The task is to find the pressure at which Si4GeC3 (Pmm2) has a density of 3.567 g/cm³, allowing a deviation of 0.020 g/cm³. To do so, we perform calculations with rev-vdW-DF2 in VASP. Only the settings 0, 2, 4, 6 and 8 GPa are available for the calculations.

A first calculation is made at 4 GPa. The result is 3.503 g/cm³.

The current value is too low. From physics we expect the following: pressure raises the density. Following this, we continue with 6 GPa and obtain 3.575 g/cm³.

This lies within the tolerance, and we stop the search at this point.